Among crystals of space group Cmcm, a crystal with the wanted density

Which of these 16 crystals of space group Cmcm has a density of 8.76 g/cm³, to within 0.60 g/cm³? We work through them one at a time with PBEsol in VASP 6.6.1. The table below lists the mean atomic mass of each candidate, which is already known.

| candidate | mean atomic mass (u) |
|---|---|
| CrB | 31.40 |
| ScSi | 36.52 |
| Sr | 87.62 |
| Pt3Ge2 | 146.10 |
| ZrSi2 | 49.13 |
| MgAgH3 | 27.04 |
| LaRh | 120.91 |
| LiH | 3.97 |
| Be | 9.01 |
| SrSi | 57.85 |
| K | 39.10 |
| Au | 196.97 |
| Al6Ru | 37.57 |
| ScAl | 35.97 |
| NaF | 20.99 |
| YAlSi | 47.99 |

For crystals of space group Cmcm, earlier results show a density that is mostly higher where the mean atomic mass is higher. We let this guide which candidate to try. First up is Be, with a result of 1.90 g/cm³. Too low. The next candidate is Sr, with a higher mean atomic mass of 87.62 u, and it gives 2.77 g/cm³. The result is below the target. We move to a higher mean atomic mass and pick Pt3Ge2 (146.10 u), which gives 15.18 g/cm³. Drawing a straight line through the last two points, we expect the target near a mean atomic mass of 115.85 u. So we take LaRh (120.91 u) and get 8.88 g/cm³. This is within the tolerance, so the search ends with this crystal after four runs.